Runs at different values of the biaxial strain in the (001) plane were performed with G0W0@PBE in ABINIT 10.8.3 in order to bring the minimum direct gap of HgBr2 (P4_2/nmc) to 2.427 eV, within 0.006 eV. All calculations were performed on structures previously relaxed with r2SCAN+D3(BJ). The settings accessible to the calculations are restricted to -3, -2, -1 and 0 %.

Starting at -1 %, the calculation yields 2.415 eV.
A second run is required because the first value lies below the target and a single point does not indicate the direction. At -3 %, 2.463 eV is obtained.
The target is bracketed by the runs at -3 % and -1 %. A calculation at -2 %, between the two, gives 2.444 eV.
Between the neighbouring settings -2 % and -1 %, the calculated values enclose the target of 2.427 eV, yet neither is close enough to it. Of the two, -1 % is closer, giving 2.415 eV. The target is estimated by linear interpolation to be reached near -1.4 %.